This section asks one question. What biaxial strain in the (001) plane gives Bi2S3 (Pnma) a strain normal to the plane of -1.69 %, within 0.20 %? Runs with PBE+D3(BJ) in Quantum ESPRESSO 7.5 settle it. We can compute results at -2.4, -1.2, +1.2 and +2.4 %, and at no other setting.

We start at -2.4 %. The result is 1.99 %.

The current result is too high. Because a crystal that is stretched in a plane usually gets thinner across it, the search turned to -1.2 %, which gave 1.00 %.

The last two runs define a straight line. It meets the target near +2.1 %. The nearest setting we can use is +2.4 %, which gives -1.62 %.

This meets the target of -1.69 % within the tolerance. The search ends after three runs.